### Screening boron-doped crystals that contain tin by substitution energy

Which of 8 boron-doped crystals that contain tin has a substitution energy of 0.53 eV, within 0.03 eV? You calculate the substitution energy for one candidate at a time with LDA in CP2K 2026.2. The table below lists the change in volume per atom of each candidate, taken from earlier calculations.

```
candidate	crystal structure	defect	change in volume (%)
GeSn	zinc blende	B-doped, cell of 32 atoms	-4.44
Si2Ge5Sn	P3m1	B-doped, cell of 32 atoms	-2.88
Si5Sn	P-3m1	B-doped, cell of 36 atoms	-2.39
Ge2Sn	P3m1	B-doped, cell of 24 atoms	-3.87
Si5Sn3	P3m1	B-doped, cell of 32 atoms	-2.72
Si2GeSn	R3m	B-doped, cell of 28 atoms	-3.03
Si13Sn	R3	B-doped, cell of 28 atoms	-3.12
Si2Ge3Sn	P3m1	B-doped, cell of 24 atoms	-3.60
```

Among boron-doped crystals that contain tin, those with a larger change in volume per atom mostly have a lower substitution energy in earlier results, and this guides our choice.

The search begins with B-doped Ge2Sn. The calculation yields a substitution energy of 1.42 eV. The result lies above the target. You move to a larger change in volume per atom and pick B-doped Si5Sn (-2.39 %), which yields 0.17 eV. From a linear estimate, the target sits at a change in volume per atom of about -2.82 %. B-doped Si2Ge5Sn, with -2.88 %, is the nearest candidate left and gives 0.98 eV. Joining the last two results by a straight line, you expect the target at a change in volume per atom of about -2.61 %. You pick B-doped Si5Sn3, at -2.72 %, and get 0.53 eV. That matches the target of 0.53 eV, and the search ends after four runs.